Here 10 zinc-doped crystals are searched for a change in volume per atom of 1.90 %, within 0.09 %. PET-OMAD-S runs in UPET take them one after another. Known from earlier calculations, the distance to the site's neighbours values of the candidates are as follows.

| candidate | crystal structure | defect | mean distance to neighbours (Å) |
|---|---|---|---|
| Li11Mg | P-6m2 | Zn-doped, cell of 48 atoms | 2.96 |
| Al4CuIr | I422 | Zn-doped, cell of 24 atoms | 2.62 |
| AlB4PN4 | R3m | Zn-doped, cell of 40 atoms | 1.80 |
| Al4Ga4Sb5As3 | Cm | Zn-doped, cell of 32 atoms | 2.55 |
| WSiGe | I4mm | Zn-doped, cell of 27 atoms | 2.68 |
| Al3BAs2P2 | P3m1 | Zn-doped, cell of 32 atoms | 2.32 |
| ScGaCu2O4 | P-3m1 | Zn-doped, cell of 32 atoms | 2.11 |
| AlGaAg2Te4 | I-4 | Zn-doped, cell of 32 atoms | 2.62 |
| Ga6AsP5 | Cm | Zn-doped, cell of 36 atoms | 2.37 |
| CaPt2 | cubic Laves | Zn-doped, cell of 24 atoms | 2.61 |

For zinc-doped crystals, a larger distance to the site's neighbours has mostly come with a smaller change in volume per atom in earlier results, and the choice uses this.

1. The first candidate is Zn-doped Ga6AsP5. Its change in volume per atom comes out as -0.18 %.
2. Too low. A crystal with a smaller distance to the site's neighbours comes next: Zn-doped AlB4PN4, at 1.80 Å. It gives 1.89 %.

That matches 1.90 % within the tolerance, so this is the crystal.